**Screening crystals that contain tin for a chosen maximum zone-centre phonon frequency without LO shift**

We now ask which of 17 crystals that contain tin has a maximum zone-centre phonon frequency without LO shift of 2477.63 cm⁻¹, within 30.00 cm⁻¹, calculating the maximum zone-centre phonon frequency without LO shift for one candidate at a time with MACE-MPA-0 in MACE 0.3.16.

The table below gives the volume per atom of every candidate, taken from earlier calculations.

| candidate | structure | volume per atom (Å³) |
|---|---|---|
| AuPdSn4Sb4 | C222 | 26.2 |
| Ga2Ni3Sn2 | Cm | 16.5 |
| Cu3Pd3Sn2 | P-6m2 | 15.6 |
| CoAgSn2 | Pmn2_1 | 20.1 |
| NiAuSn2 | P-31m | 20.7 |
| ScCuSn2O6 | R3 | 12.5 |
| Mg3Sn | Cu3Au type | 22.5 |
| CdSnH2O4 | Pm | 10.6 |
| Mg2SiSn2O8 | C2/m | 11.8 |
| CdSnPb4Te6 | P-3m1 | 33.8 |
| BaSrZrSnO6 | P4_2/m | 14.6 |
| LiLaSn2O6 | Pmm2 | 13.6 |
| Ni3Ag3Sn2 | R3m | 16.1 |
| Sr2ZrSnO6 | Pmm2 | 14.3 |
| Si4SnC5 | I-4 | 11.5 |
| AlCuSn2O6 | Pmm2 | 12.0 |
| TaSi5SnC5 | Cm | 12.7 |

Earlier results for crystals that contain tin show that those with a larger volume per atom mostly have a lower maximum zone-centre phonon frequency without LO shift, and this guides our choice among the candidates. Our first choice is Sr2ZrSnO6, for which we obtain 734.42 cm⁻¹. As the last result is too low, we pick CdSnH2O4, whose volume per atom of 10.6 Å³ is smaller, and find 2465.62 cm⁻¹. This crystal thus meets the target of 2477.63 cm⁻¹ within the tolerance, and the search is complete after two runs.